I look for the biaxial strain in the (001) plane at which the band gap of MnZnCdS3 (Imm2) comes to 1.36 eV, within 0.01 eV, using PBEsol in VASP 6.6.1. I can give results for -1.5, -0.75, 0, +0.75 and +1.5 % only, since these are the settings at which runs are possible.

My first run is at 0 % and yields 1.44 eV. That is too high, and from one run I cannot tell which way to go, so I make a second run at -1.5 %. It gives 1.53 eV. A linear estimate from the last two runs puts the target near +1.33 %, so I run at +1.5 %, the closest available setting. It gives 1.36 eV. This result is within the tolerance, which ends the search after three runs.